The question here is at which biaxial strain in the (001) plane the band gap of PbSe (rock salt) reaches 0.362 eV, to within 0.009 eV. We answer it with PBE calculations in CP2K 2026.2. Any answer must be taken from the settings that can actually be run, which are -1.6, -0.8, 0, +0.8 and +1.6 %.

We start at 0 %, which gives 0.325 eV.

The value is too low, but one run alone does not tell us which way to move. A second run at +0.8 % gives 0.364 eV.

The run at +0.8 % gives 0.364 eV, which meets the target, so the search ends here after two runs.

Interpolated between the runs, the setting for exactly 0.362 eV is about +0.759 %.